**Screening crystals that contain nitrogen for a target density**

Using UPET with PET-MAD-S 1.6, we calculate the density of 14 crystals that contain nitrogen, one at a time, until one reaches 4.9 g/cm³ within 0.2 g/cm³. For all candidates, the mean atomic mass is known in advance:

| candidate | structure | mean atomic mass (u) |
|---|---|---|
| YAlN2 | P4/mmm | 35.98 |
| Zr3Hf3N8 | Imm2 | 65.80 |
| Ti2VCN2 | Immm | 31.12 |
| AlIn5N6 | P3m1 | 57.09 |
| NaLiSi4N6 | Cm | 18.86 |
| Mg2TaN3 | C2/m | 45.26 |
| Y2Sc5N7 | R-3m | 35.76 |
| ZrHfTi3N5 | Imm2 | 48.34 |
| In5BN6 | P3m1 | 55.75 |
| GaIn2N3 | P-3m1 | 56.90 |
| ZrSiN2 | P4/mmm | 36.83 |
| Ca2NF | R-3m | 28.29 |
| Ta4WMoC2N4 | Cm | 90.30 |
| Na4PNCl2 | P3m1 | 25.98 |

In earlier results for crystals that contain nitrogen, candidates with a higher mean atomic mass were mostly those with a higher density. This informs which one we try next.

The first result, for In5BN6, is 6.6 g/cm³. The result is above the target. Next is Mg2TaN3, with a lower mean atomic mass of 45.26 u, giving 7.2 g/cm³. The result for Mg2TaN3 breaks the rule of thumb, a reminder that the mean atomic mass is not the only factor. The search continues. To bring the value down, the search moves to a lower mean atomic mass and takes Ca2NF (28.29 u), which gives 3.0 g/cm³. By a linear estimate the target lies at a mean atomic mass of about 35.97 u. YAlN2 (35.98 u) is the nearest candidate left and gives 5.0 g/cm³. This crystal is the one we were looking for, and the search ends here after four runs.